I want the biaxial strain in the (001) plane at which Mg4TeSe3 (Cm) has a mean nearest-neighbour distance of 2.593 Å, to within 0.002 Å. To find it, I run PET-MAD-S 1.6 calculations in UPET. Only the following settings can be computed: -3, -1.5, 0, +1.5 and +3 %.

Starting at +3 %, I get 2.625 Å. The result is too high. I know that stretching a crystal usually moves its atoms apart, so the next setting is 0 %. It gives 2.607 Å.

The straight line through the last two runs crosses the target at about −2.3 %. I therefore calculate at −3 %, the nearest setting, which yields 2.580 Å. From the last two points, a straight line gives roughly −1.6 %. The closest setting I can use is −1.5 %, and it gives 2.593 Å. That is close enough to the target of 2.593 Å, and I stop.